At what strain along [001] under uniaxial stress does the mean nearest-neighbour distance of ZrTiN2 (P4/mmm) reach 2.16 Å, within 0.01 Å? This is determined by calculations with PBEsol in GPAW. Runs may be made at -1.5, -1, -0.5 and 0 %. No other settings are possible.

The search begins at 0 %, with a result of 2.20 Å. It is known that stretching a crystal usually moves its atoms apart. With the current value too high, this points to -0.5 % as the next setting, which gives 2.19 Å.

The last step did not go far enough. Continuing to -1 % gives 2.18 Å. The direction was correct but the distance insufficient, so -1.5 % is tried next. It yields 2.16 Å. This agrees with the target of 2.16 Å within the tolerance. The search stops.